What pressure brings La (diamond) to the wanted shortest interatomic distance

Problem: find the pressure for which the shortest interatomic distance of La (diamond) is 2.951 Å, within 0.010 Å. Method: calculations with PBE, carried out in the unnamed plane-wave code. Calculations can only be carried out at the following settings: -2, -1, 0, 0.3, 0.7, 1.5, 3, 5, 7.5 and 10 GPa.

At 0 GPa, the first calculation gives 2.892 Å.

The value so far is too low. Since pressure usually brings the atoms closer together, the next setting to try is −2 GPa, which gives 2.945 Å. Since this value lies within the tolerance, no further run is needed.